This part looks for a crystal among 9 crystals of space group I-4 whose formation energy is −0.407 eV/atom, with a tolerance of 0.020 eV/atom. Candidates are calculated one after the other with PBEsol, using the unnamed plane-wave code. For each candidate, the mean nearest-neighbour distance has been calculated before, and the values are given in the table below.

| candidate | mean nearest-neighbour distance (Å) |
|---|---|
| In5As4P | 2.59 |
| MgAg2GeSe4 | 2.47 |
| La2NbVO8 | 1.90 |
| LiH2N | 1.29 |
| ZnSiPbSe4 | 2.41 |
| ScGaCu2Se4 | 2.42 |
| AlGaAu2S4 | 2.33 |
| Na2CuPS4 | 2.30 |
| Si2Ge4SnPb | 2.47 |

The choice of candidates was guided by a trend seen in earlier results for crystals of space group I-4: those with a larger mean nearest-neighbour distance mostly have a higher formation energy. The first candidate is Si2Ge4SnPb, and its formation energy comes out as 0.107 eV/atom. The result lies above the target, so Na2CuPS4 is tried next, as its mean nearest-neighbour distance is smaller (2.30 Å). It gives −0.704 eV/atom. A straight line through the two latest results points to a mean nearest-neighbour distance near 2.36 Å. The remaining candidate closest to this is AlGaAu2S4 (2.33 Å). The calculation yields −0.493 eV/atom. Since the result is below the target, a crystal with a larger mean nearest-neighbour distance is chosen next. This is ZnSiPbSe4, whose mean nearest-neighbour distance is 2.41 Å, and it gives −0.390 eV/atom. After four runs, ZnSiPbSe4 is found to meet the target, with −0.390 eV/atom.